Calculations with PBEsol, performed in VASP 6.6.1, were used to establish at which biaxial strain in the (11-20) plane the volume per atom of NaAg2IBr2 (P3m1) came to 26.23 Å³ within a tolerance of 0.03 Å³. The calculations were restricted to 0, +1, +2 and +3 %, and no other settings were available.

A first calculation was carried out at 0 % and gave 25.52 Å³.

The current value was too low, and because stretching a crystal usually gives it more volume, the search turned to the side this implied. At +2 % the result was 25.97 Å³.

Drawing a straight line through the two most recent results gave an estimate of about +3.2 %. At +3 %, the nearest setting available, the value was 26.22 Å³.

As this was within the tolerance, the search stopped at that point.